**A crystal with a chosen Young's modulus among crystals of three elements**

The question is which of 11 crystals of three elements reaches a Young's modulus of 252.9 GPa, within 8.0 GPa. Each candidate is calculated in turn, with PET-MAD-S 1.6 in UPET 0.3.1.

The mean nearest-neighbour distance of every candidate is known from earlier calculations:

| candidate | mean nearest-neighbour distance (Å) |
|---|---|
| LuIn2Si (P4/mmm) | 2.998 |
| Ca3La3Sn2 (Pmmm) | 3.511 |
| NbPF (Cmmm) | 2.279 |
| GeSnPb2 (P3m1) | 2.798 |
| Al2AsP (P-6m2) | 2.562 |
| TlCuTe2 (I-42d) | 2.659 |
| GaIn2As3 (I-4m2) | 2.561 |
| Y5InN6 (C2/m) | 2.423 |
| Zr4GeBi7 (Pm) | 3.023 |
| Sc5AlN6 (C2/m) | 2.170 |
| KAgBr2 (P-3m1) | 3.013 |

For crystals of three elements, earlier results link mean nearest-neighbour distance and Young's modulus. A larger mean nearest-neighbour distance mostly comes with a lower Young's modulus. The choice below follows this.

1. The first candidate, LuIn2Si, gives 79.9 GPa.
2. The result is too low. Next is a crystal with a smaller mean nearest-neighbour distance: Y5InN6, with 2.423 Å. It gives 251.6 GPa.

It meets the target of 252.9 GPa within the tolerance. The search stops after two runs.